# Finding the right thickness of a film with (11-20) faces for the mean nearest-neighbour distance of AlCu (WC type)

Our aim was to tune the thickness of a film with (11-20) faces until the mean nearest-neighbour distance of AlCu (WC type) came within 0.01 Å of 2.50 Å. All runs were done in LAMMPS with EAM. The calculations could be done at 4.1, 6.9, 9.7 and 12.4 Å only.

The run at 9.7 Å comes out at 2.55 Å. This is too high, and one run cannot tell us which way to go, so we tried 12.4 Å next. It gives 2.56 Å.

We went in the wrong direction there. Switching to the other side, at 6.9 Å, gives 2.54 Å. We moved in the right direction, just not far enough. Going on to 4.1 Å gives 2.50 Å. This is close enough to 2.50 Å, and we are done after four runs.